In this example we search for a value of the pressure. At that value, the volume per atom of Au3Pd3Sn2 (Pmm2) should be 15.9 Å³, give or take 0.1 Å³. We use PBEsol in VASP for every run. Keep in mind that only a few settings are available. They are 0, 4, 8 and 12 GPa.

Let us start with 0 GPa. The result is 16.9 Å³. The current value is too high. Here the physics helps, since pressure lowers the volume per atom. The next setting is therefore 8 GPa. It gives 16.2 Å³. Let us use a straight line through the last two results. It suggests about 11.4 GPa. The closest setting we can run is 12 GPa. The result there is 15.9 Å³. That is what we wanted. The target of 15.9 Å³ is reached within the tolerance, and the search ends after three runs.